My aim was a crystal with a minimum direct gap of 5.29 eV, within 0.20 eV, chosen from 10 crystals of space group Pnma. I calculated each candidate's minimum direct gap in turn with PBE in SIESTA. I used crystal structures that had already been relaxed with PBEsol.

Each candidate's mean atomic mass was available before the search:

| candidate | mean atomic mass (u) |
|---|---|
| K2SnO3 | 41 |
| Al2SiO5 | 20 |
| SrZnO2 | 46 |
| NaMgF3 | 21 |
| SrZrO3 | 45 |
| LiMgPO4 | 18 |
| In2O3 | 56 |
| LiCdPO4 | 31 |
| LiHgPO4 | 43 |
| LiZnPO4 | 24 |

Among crystals of space group Pnma, earlier results suggest that a higher mean atomic mass mostly goes with a smaller minimum direct gap. That gave me a way to choose. The first candidate is LiHgPO4, and its minimum direct gap comes out as 1.89 eV. That is too low, so next comes a crystal with a lower mean atomic mass: Al2SiO5, with 20 u. It gives 5.26 eV. This crystal fits the target of 5.29 eV, and I stopped there after two runs.